The question is at which pressure the Fermi velocity of ZnSe (rock salt) reaches 4.335 ×10⁵ m/s, within 0.020 ×10⁵ m/s. I answered it with r2SCAN calculations in VASP. For reference, the setup only allows runs at 0, 2, 4 and 8 GPa.

The first setting tried is 0 GPa, which gives 4.178 ×10⁵ m/s. That first value was too low, and because it came from the setting at the edge of the range, there's just one direction left to try. 4 GPa came next and gave 4.348 ×10⁵ m/s. So the answer is 4 GPa, where the value comes out at 4.348 ×10⁵ m/s (4.335 ×10⁵ m/s wanted), after two runs.